Here we search 12 crystals of space group Cm for one with a volume per atom of 22.27 Å³, with a tolerance of 0.70 Å³. Each step is an optB88-vdW calculation in VASP 6.6.1 for a single candidate. For every candidate, the mean atomic mass is already known. The table lists it.

```
candidate   mean atomic mass (u)
Hg2SeS                       128
Co2NiRuSi8                    42
SiGe                          50
TaVH                          78
InAlN2                        42
GaTe                          99
AlIn2BN4                      40
Ge7Sn3C2                      74
Hf3W4Si5                     118
AlGaW2S8                      60
Si2Ge7Sn3                     77
Ge7Sn3Pb2                    107
```

When we look at earlier results for crystals of space group Cm, a higher mean atomic mass tends to go with a larger volume per atom. That gives us a sensible way to choose.

Our first calculation is for AlGaW2S8, with a result of 18.97 Å³. Too low. The next candidate should have a higher mean atomic mass, so we take Si2Ge7Sn3, at 77 u, and get 26.36 Å³. If the mean atomic mass and the result were linked by a straight line, the target would sit at about 68 u. We choose Ge7Sn3C2, whose mean atomic mass of 74 u is closest, and get 21.99 Å³. This crystal matches the target closely enough, and the search is complete.